# Locating a chosen minimum direct gap among crystals of three elements

We ask which of 14 crystals of three elements has a minimum direct gap of 1.123 eV, within 0.200 eV. We compute the minimum direct gap for one candidate at a time with PBE in Quantum ESPRESSO. Structural relaxation preceded these calculations and used PBEsol. The following table gives the known mean atomic mass for all candidates.

| candidate | structure | mean atomic mass (u) |
|---|---|---|
| B3PN2 | Cm | 15.2 |
| LiBiO3 | R3c | 52.8 |
| MgZnO2 | R3m | 30.4 |
| MgCrO4 | Cmcm | 23.4 |
| MgSiO3 | R3c | 20.1 |
| Li4BrCl3 | C2/m | 26.8 |
| YAlO3 | I4/mcm | 32.8 |
| Y2Al3N5 | I4/mmm | 32.9 |
| TaO2F | P4_2/mmc | 58.0 |
| Al5AsP4 | I-4 | 33.4 |
| MgHfO3 | cubic perovskite | 50.2 |
| BeCd2Se3 | P3m1 | 78.5 |
| CsPbBr3 | cubic perovskite | 116.0 |
| Al8BiAs7 | Pmm2 | 59.3 |

Among crystals of three elements, those with a higher mean atomic mass mostly have a smaller minimum direct gap, according to earlier results. The search uses this trend. We start with LiBiO3, which gives 0.907 eV. Since the value is below the target, we try MgHfO3, with a lower mean atomic mass of 50.2 u. This gives 1.195 eV. This crystal is therefore the one sought, and the search ends.